Question for this entry: which of the 11 crystals of space group Cm reaches a density of 7.7 g/cm³ (within 0.1 g/cm³)? Each candidate gets its own r2SCAN+rVV10 calculation in VASP.

I list the known mean atomic mass of every candidate here:

| candidate | mean atomic mass (u) |
|---|---|
| Al2Ga2SbN3 | 44.6 |
| MoTeSe | 100.8 |
| NbWSe4 | 98.8 |
| Sb3AsSeS2 | 83.3 |
| Bi4AsTe2Se2Br | 140.4 |
| Y2InBN4 | 44.9 |
| NbWTe4 | 131.2 |
| Hg2SeS | 128.1 |
| V4GeSn3 | 79.1 |
| NbWS4 | 67.5 |
| Ta2O5 | 63.1 |

From what I have seen before for crystals of space group Cm, the mean atomic mass and the density tend to rise together. I pick candidates on that basis.

The first candidate is Y2InBN4, and its density comes out as 4.3 g/cm³. Below target. Next candidate: Hg2SeS, mean atomic mass 128.1 u, which is higher. It gives 7.7 g/cm³. This is within tolerance, so the search ends here after two runs.